## Finding the pressure that gives ZnAu2SiS4 (I-42m) a chosen minimum direct gap

We seek the pressure at which ZnAu2SiS4 (I-42m) has a minimum direct gap of 0.448 eV, to within 0.010 eV, and we use PBEsol in the unnamed plane-wave code to find it. Our calculations admit no settings other than 0, 2, 4 and 6 GPa.

At 2 GPa, the starting point, the calculation yields 0.366 eV. Too low a value and only one run leave the direction open. A second calculation at 4 GPa returns 0.443 eV. The result is close enough to the target of 0.448 eV, so no further run is needed.